## Matching a required minimum optical phonon frequency within crystals of three elements

This search targets a minimum optical phonon frequency of 98 cm⁻¹, within 3 cm⁻¹, among 9 crystals of three elements. Each candidate is calculated separately with PBEsol in VASP 6.6.1. For each candidate, the volume per atom is known from earlier calculations and is listed below.

| candidate | structure | volume per atom (Å³) |
|---|---|---|
| HgPbO2 | R-3m | 20.438 |
| WMoSi4 | P4/mmm | 13.331 |
| KNO2 | Cm | 18.423 |
| In3P2N | Imm2 | 21.620 |
| VAlTe4 | I-4 | 30.996 |
| SiSnSe | P4/nmm | 21.623 |
| CdPbS2 | R-3m | 22.567 |
| Cd2TeS | P-4m2 | 29.306 |
| Co2RuSi3 | P4/mmm | 11.083 |

For crystals of three elements, a lower minimum optical phonon frequency has mostly been found together with a larger volume per atom, and the selection relies on this.

For Co2RuSi3, the first candidate, the minimum optical phonon frequency comes out as 118 cm⁻¹.

Since the value lies above the target, we choose WMoSi4, a crystal with a larger volume per atom (13.331 Å³). It returns 163 cm⁻¹.

Contrary to the expected trend, WMoSi4 moves the result away from the target. The volume per atom is clearly not the whole story. To lower the result, the search moves to a larger volume per atom with SiSnSe (21.623 Å³), which gives 27 cm⁻¹.

A linear estimate from the last two results places the target near a volume per atom of 17.294 Å³. The closest remaining candidate, KNO2 at 18.423 Å³, yields 97 cm⁻¹.

No further candidates need to be examined, since this crystal meets the tolerance.